Among 10 crystals of space group Cm, a formation energy of −0.4661 eV/atom, within 0.0700 eV/atom, is sought. Each candidate is calculated in turn with PBE in Quantum ESPRESSO 7.5.

The following table gives the known mean atomic mass of each candidate.

```
candidate       mean atomic mass (u)
Li4Cu3Au3Ge2                   79.55
Al2SbAs2P                      59.42
Ni2PI                          68.81
Ni5Pd3Si8                      52.34
LuScAlGaO6                     41.26
Pt2Pb3SeS4                    121.90
MgMnO2                         27.81
Sc2AlIn3N6                     45.45
Zn3AlGa2In3O12                 42.81
AlGa7SbP7                      53.35
```

Among crystals of space group Cm, those with a higher mean atomic mass have mostly had a higher formation energy in earlier results, and the search uses this.

The first candidate is Li4Cu3Au3Ge2, with a formation energy of −0.2516 eV/atom. This is too high, so the next candidate has a lower mean atomic mass: Al2SbAs2P, with 59.42 u. It gives −0.1736 eV/atom. Al2SbAs2P gives a result further from the target, contrary to the rule of thumb. So more than mean atomic mass matters. Being above the target, the result calls for a lower mean atomic mass. The next candidate, Ni5Pd3Si8 at 52.34 u, gives −0.4661 eV/atom. The result is within the tolerance. This crystal is the one sought, found after three runs.